Using PBE in VASP, we look for the biaxial strain in the (001) plane that brings the in-plane stress of MnS (rock salt) to 2.380 GPa, with a tolerance of 0.300 GPa. The available settings are limited to -2.4, -1.2, +1.2 and +2.4 %.

We start at -1.2 % and get -1.810 GPa. Our current value is too low, and more stretching needs more tensile stress. The search therefore moves to +1.2 %, which gives 1.174 GPa. A straight line through the last two runs reaches the target at about +2.2 %. The nearest setting available is +2.4 %, which gives 2.259 GPa. The result falls within the tolerance, so the search is finished after three runs.